Goal: an in-plane stress of 6.156 GPa for Ta2GeTe (Imm2), within 0.700 GPa, by choosing the biaxial strain in the (010) plane. Method: PBEsol, run in VASP. Only the settings -3, -1.5, +1.5 and +3 % are open to us.

We begin at -1.5 %. The result is -3.542 GPa. So far the value is too low. We know that more stretching needs more tensile stress. The search therefore moves to +1.5 %. The result is 3.282 GPa.

Fitting a straight line to the last two runs gives about +2.8 %. So the next run is at +3 %. It gives 6.394 GPa. This falls within the tolerance. No further runs are needed.

The table lists every run described above, in the order in which it was made.

| strain (%) | in-plane stress (GPa) |
|---|---|
| -1.5 | -3.542 |
| 1.5 | 3.282 |
| 3 | 6.394 |